Finding the biaxial strain in the (0001) plane at which ZnCd5Te6 (P31m) reaches a given strain normal to the plane

In this exercise we look for the biaxial strain in the (0001) plane at which ZnCd5Te6 (P31m) has a strain normal to the plane of 1.7 %, within 0.2 %. The calculations are done with WC in SIESTA. Runs are available only at -2, -1, +1 and +2 %, and no intermediate settings may be used.

We begin at -1 % and obtain 0.9 %. So far the value is too low. Since a crystal that is stretched in a plane usually gets thinner across it, the next setting should lie on the side that corrects this, and we therefore try -2 %, which gives 1.8 %. That is close enough to 1.7 % to meet the tolerance, and the search is therefore finished. Interpolation between the calculated points puts the setting for exactly 1.7 % at roughly -1.89 %.